### Density of K3Ta3B2O12 (P-62m) as a function of share of Ta replaced by Nb

Question: at which share of Ta replaced by Nb does the density of K3Ta3B2O12 (P-62m) reach 5.5 g/cm³, within 0.1 g/cm³? We answer this with r2SCAN calculations in VASP. Only the settings 0, 33.3, 66.7 and 100 % are available for runs.

Run 1 is at 33.3 % and gives 5.0 g/cm³.

This is too low. One run does not show which way to go, so we try 100 % next. It gives 3.8 g/cm³.

The last two runs suggest, by a straight line, a setting of about 6 %. The closest we can use is 0 %. It gives 5.5 g/cm³.

This value is close enough to the target of 5.5 g/cm³. The search took three runs.